Finding a crystal with a given minimum direct gap among crystals of space group Imm2

Among 9 crystals of space group Imm2, we look for one whose minimum direct gap equals 0.48 eV to within 0.05 eV. The minimum direct gap is calculated with PW91 in GPAW 26.7.0, one candidate after another. Before these calculations were made, the crystal structures had been relaxed with a different method, PBE.

As a guide, the following table gives the known mean atomic mass of each candidate.

```
candidate,mean atomic mass (u)
Ga5AsP4,54.7
Be3CdHgSe5,73.5
ZnCd2SeS2,72.2
Cs2SnI4Br2,116.9
Cu3I2Br,87.4
Al3Ga2As2P3,46.3
BaCaZr2O6,45.6
Ge3SnSe2S2,69.8
GaB2As3,52.7
```

Within crystals of space group Imm2, earlier results show that a smaller minimum direct gap is mostly found together with a higher mean atomic mass, and we let this guide the choice. The first candidate is Al3Ga2As2P3, and the calculation gives a minimum direct gap of 1.64 eV. As the last result is too high, we pick ZnCd2SeS2, whose mean atomic mass of 72.2 u is higher, and find 0.87 eV. A linear estimate from the last two results places the target near a mean atomic mass of 85.3 u. Among those left, Cu3I2Br comes closest with 87.4 u, and the calculation gives 0.55 eV. Since the result is too high, Cs2SnI4Br2 comes next. Its mean atomic mass of 116.9 u is higher. The calculation gives 0.49 eV. That falls within the tolerance, so the search ends here with this crystal after four runs.